Finding the share of Al replaced by Sc at which InAlN2 (P3m1) attains a chosen volume per atom

At what share of Al replaced by Sc does InAlN2 (P3m1) reach a volume per atom of 12.9 Å³, within 0.1 Å³? I addressed this with a series of PBEsol calculations in VASP. Calculations can be carried out only at the following settings: 0, 33.3, 66.7 and 100 %.

I began at 66.7 % and obtained 14.1 Å³.
The result is too high, but one point cannot show the direction of change, so I added a run at 0 %. This gave 12.9 Å³.
This lies within the tolerance around the target of 12.9 Å³, so I ended the search after two runs.